It is to be found which of 9 crystals that contain indium reaches a longitudinal speed of sound of 3.11 km/s to within 0.20 km/s. For this, PBEsol calculations in the unnamed code are run on one candidate at a time.

The mean atomic mass of each candidate is already known and is listed below.

| candidate | mean atomic mass (u) |
|---|---|
| Al4GaInN6 (Cm) | 31 |
| Sc3Al2InN6 (Cm) | 32 |
| InAu3BiSb (P2_1/m) | 173 |
| Al2In3P5 (I-4m2) | 55 |
| LiIn2BiSeS (Imm2) | 93 |
| GaIn2N3 (P3m1) | 57 |
| In2BiAs (I-42d) | 128 |
| Na2GaInS4 (I-4) | 45 |
| Sc2AlIn2N5 (Cm) | 42 |

In choosing candidates, use is made of earlier results for crystals that contain indium, in which a lower longitudinal speed of sound was mostly found where the mean atomic mass was higher. A first calculation was made for Al2In3P5, giving 5.59 km/s. The last result lies above the target, which points to a crystal with a higher mean atomic mass. In2BiAs, at 128 u, produces 3.28 km/s. The result matches the target, 3.11 km/s, and this crystal is accepted. The search is completed after two runs.